For WMoO5 (I4mm), I searched for the pressure that sets its density to 5.04 g/cm³, within 0.07 g/cm³, using PET-OMAD-S in UPET. Only the following settings could be computed: 0, 5, 10, 15 and 20 GPa.

At 0 GPa, the result is 4.89 g/cm³. So far the value was too low. It is well established that pressure raises the density, so the next setting to try was 5 GPa, and it gave 5.07 g/cm³. This is within the tolerance, so the search is over.